Screening of films with (100) faces that contain selenium for a target ionisation energy

The objective was an ionisation energy of 5.00 eV, within 0.05 eV, from one of 13 films with (100) faces that contain selenium. Candidates were calculated one after another in VASP 6.6.1 with PBE. Previously calculated band gaps of the candidates are listed below.

```
candidate,crystal structure,film,band gap (eV)
Zn5TeSeS3(100),Imm2,6.0 Å,1.4
ZnCd2Se3(100),I-4m2,4.3 Å,1.9
Sn4PbTe4Se(100),I4mm,9.0 Å,0.6
CuBiSeO(100),P4/nmm,4.0 Å,0.4
Te5Se(100),P2,17.4 Å,0.4
Cd3Se2S(100),Imm2,6.5 Å,1.5
Cd3Hg2Te4Se(100),I-4m2,9.3 Å,0.9
InCuSe2(100),Pmn2_1,4.1 Å,0.5
Cd5TeSe4(100),I-4m2,6.7 Å,1.2
GeSe2(100),Fdd2,9.8 Å,1.2
Sr3Cd3Ge3Te8Se4(100),–,"13 Å, Se at the surface",0.7
Cs2Se3(100),Cmc2_1,4.1 Å,1.4
CdHg4Se5(100),I-4m2,8.9 Å,0.7
```

Previous results for films with (100) faces that contain selenium had shown that a larger band gap was mostly accompanied by a higher ionisation energy, and the next pick was based on this. A first calculation for Zn5TeSeS3(100) returned 5.14 eV. The value was above the target. Cd5TeSe4(100) followed, with a smaller band gap of 1.2 eV, and yielded 5.41 eV. Against expectation from the band gap, the result for Cd5TeSe4(100) moved away from the target. The search was continued. Since the value exceeded the target, Cd3Hg2Te4Se(100) was chosen for its smaller band gap of 0.9 eV. The result was 5.16 eV. Since the value exceeded the target, Sr3Cd3Ge3Te8Se4(100) was chosen for its smaller band gap of 0.7 eV. The result was 5.39 eV. Sr3Cd3Ge3Te8Se4(100) did not follow the rule of thumb: its result moved away from the target. The band gap alone was therefore not decisive, and further candidates were calculated. With the result too high, the search moved to a smaller band gap: Te5Se(100) (0.4 eV), which gave 4.99 eV. This crystal satisfied the criterion, and the search was closed.